# Finding a crystal with a target substitution energy among copper-doped crystals

Suppose we need a substitution energy of 0.9 eV, within 0.1 eV, and have 13 copper-doped crystals to choose from. Using MACE-MPA-0 in MACE 0.3.16, we calculate the substitution energy of one candidate after another.

We start from the distance to the site's neighbours values of the candidates, which come from earlier calculations:

```
candidate     crystal structure                                                               defect  mean distance to neighbours (Å)
In2Ag                    I4/mcm                                           Cu-doped, cell of 24 atoms                             2.89
Li3FeN2                    Ibam                                           Cu-doped, cell of 24 atoms                             2.30
Fe3Co2Ni                 P4/mmm                                           Cu-doped, cell of 24 atoms                             2.51
Fe                          fcc                                           Cu-doped, cell of 27 atoms                             2.52
Ni4Pt4Si5Ge3                 Pm                                           Cu-doped, cell of 32 atoms                             2.61
Al3CoNi2                  P-3m1                                           Cu-doped, cell of 36 atoms                             2.54
Li2CoCl4                   Cmmm                                           Cu-doped, cell of 28 atoms                             2.49
ZnSe                zinc blende                                           Cu-doped, cell of 32 atoms                             2.45
MgCd3S4                     R3m                                           Cu-doped, cell of 32 atoms                             2.39
Mg3CdO4                   P-4m2                                           Cu-doped, cell of 32 atoms                             2.03
PbF2                       Immm  Cu-doped, +1.6% biaxial strain in the (110) plane, cell of 24 atoms                             2.51
Co3NiSi4                     R3                                           Cu-doped, cell of 32 atoms                             2.55
ZnGeN2                   Pna2_1                                           Cu-doped, cell of 32 atoms                             2.09
```

Earlier results for copper-doped crystals show that those with a larger distance to the site's neighbours mostly have a lower substitution energy. We use this to guide the choice.

We start with Cu-doped In2Ag. Its substitution energy comes out as 0.2 eV. The result is below the target, so we move to a smaller distance to the site's neighbours. The crystal Cu-doped Co3NiSi4, at 2.55 Å, gives 1.5 eV. Fitting a straight line to the last two points suggests a distance to the site's neighbours of about 2.71 Å. The candidate closest to that is Cu-doped Ni4Pt4Si5Ge3 (2.61 Å): 1.1 eV. The search ends here without a match. From the results so far and the search rule, the crystal we want should have a distance to the site's neighbours between 2.61 Å and 2.89 Å, but none of the untried candidates falls in that range. The closest result was that of Cu-doped Ni4Pt4Si5Ge3, at 1.1 eV.